### Selection from crystals of space group I4mm by density

One candidate at a time, the density of 11 crystals of space group I4mm is calculated with PBEsol in the unnamed code until one comes to 9.662 g/cm³, within 0.200 g/cm³.

For all candidates, the mean atomic mass is known beforehand:

| candidate | mean atomic mass (u) |
|---|---|
| TaNbMo | 123.27 |
| SrMn2BiO6 | 50.25 |
| GePbTeO2 | 87.89 |
| TaVO5 | 44.56 |
| SrLaAlO4 | 45.36 |
| BaSrIrO4 | 68.74 |
| Cs2InAgBrCl5 | 74.57 |
| Sr3ZrRuO7 | 47.26 |
| SrCeAlO4 | 45.53 |
| ScIrSi3 | 64.29 |
| WMo3Si4Ge4 | 72.88 |

The choice follows a trend seen in earlier results for crystals of space group I4mm: where the mean atomic mass is higher, the density is mostly higher. For SrLaAlO4, the first candidate, the density comes out as 6.031 g/cm³. To bring the value up, GePbTeO2 is taken next, with a higher mean atomic mass of 87.89 u. It gives 8.125 g/cm³. The straight line through the last two results reaches the target at a mean atomic mass of about 119.11 u, and TaNbMo (123.27 u) is closest among those left. It gives 12.240 g/cm³. The search ended without a match. The wanted crystal should have a mean atomic mass between 87.89 u and 123.27 u. None of the untried candidates lies in this interval. Closest: GePbTeO2, with 8.125 g/cm³.